Sought: a crystal, out of 13 crystals that contain hafnium, whose maximum zone-centre phonon frequency without LO shift is within 30.0 cm⁻¹ of 799.1 cm⁻¹. Method: PBE. Program: the unnamed code. One candidate per run.

For each candidate, the volume per atom from earlier calculations is as follows.

| candidate | structure | volume per atom (Å³) |
|---|---|---|
| Sr2HfTiO6 | Pmm2 | 13.453 |
| HfTiO4 | I4_1/amd | 12.416 |
| HfSi2GeO8 | I-4m2 | 10.441 |
| HfTiSi | P6_3/mmc | 16.784 |
| Hf2Mo5N7 | C2/m | 10.876 |
| HfTi3 | P4/mmm | 18.689 |
| HfSi4GeN8 | Pm | 11.989 |
| HfSiO4 | I4_1/amd | 11.067 |
| HfMn | WC type | 18.256 |
| HfGe5N8 | Pm | 13.488 |
| HfSi4Ge5 | I-4m2 | 23.281 |
| ZrHfPb2O6 | P4/mmm | 14.567 |
| HfTi2PbO6 | P4/mmm | 11.794 |

Earlier results for crystals that contain hafnium show that those with a larger volume per atom mostly have a lower maximum zone-centre phonon frequency without LO shift. This guides the choice of candidates.

The search begins with Sr2HfTiO6, for which the calculated maximum zone-centre phonon frequency without LO shift is 746.4 cm⁻¹. Since the result falls short of the target, the search turns to HfSi4GeN8, whose volume per atom is smaller, at 11.989 Å³. Its result is 1043.2 cm⁻¹. Since the result exceeds the target, the search turns to HfTiO4, whose volume per atom is larger, at 12.416 Å³. Its result is 887.1 cm⁻¹. The closest result was that of Sr2HfTiO6, 746.4 cm⁻¹. By the computed values and the search rule, the wanted volume per atom lies between 12.416 Å³ and 13.453 Å³. The list of untried candidates contains none in this range, and the search ends here without a match.